For MgGeSn4O6 (P4mm) I looked for the pressure that gives a change in volume per atom of -11.07 %, accepting a deviation of up to 0.40 %. The calculations were done with rev-vdW-DF2 in VASP 6.6.1. Only the following settings can be run: 1.5, 3, 4.5 and 6 GPa.

My first setting was 6 GPa, which gives -12.90 %.

I began at one end of the available settings. The value was too low, so the only settings left to try were on one side, and I continued with 4.5 GPa. It gave -10.80 %.

The result is within tolerance of the target, so no further runs are needed. Total: two runs.